I look for an effective electron mass of 0.156 mₑ, within 0.020 mₑ, among 13 crystals of 5 elements. The calculations are done with PBEsol in VASP 6.6.1, one crystal at a time.

Earlier calculations give me the band gap for each candidate, as follows.

```
candidate       structure  band gap (eV)
Sr4MgCdSi4O14         P-4            3.9
Rb3Ge3I6BrCl2          Cm            0.5
SiGe2CN4O2             P1            3.6
LaLuYScO6              R3            3.9
Ba2SrSi6N2O12          P3            4.6
YAl2Ga4InN8            Cm            1.6
Al2GaInSbAs3           P1            0.6
YSc3Si6N8O6            Cm            2.5
Mg2ZnAl2Si3N8          Pm            2.1
Mg5ZnTeSe3S2           Pm            1.4
Mg3ZnSi2Sn2O12         P1            2.2
Mg3Zn2Cd5Se4S6         P1            1.2
KBa2Na3Sn2O8           P1            1.5
```

Among crystals of 5 elements, a larger band gap has mostly gone with a larger effective electron mass in earlier results, so I let that steer the search.

I start with Sr4MgCdSi4O14, whose effective electron mass comes out at 0.460 mₑ. That is too high, so I turn to a crystal with a smaller band gap: Mg3ZnSi2Sn2O12, at 2.2 eV. It gives 0.358 mₑ. Since the value lies above the target, I choose a crystal with a smaller band gap. This is Mg3Zn2Cd5Se4S6 (1.2 eV), which gives 0.146 mₑ. The result for Mg3Zn2Cd5Se4S6 is 0.146 mₑ, which meets the target of 0.156 mₑ after three runs.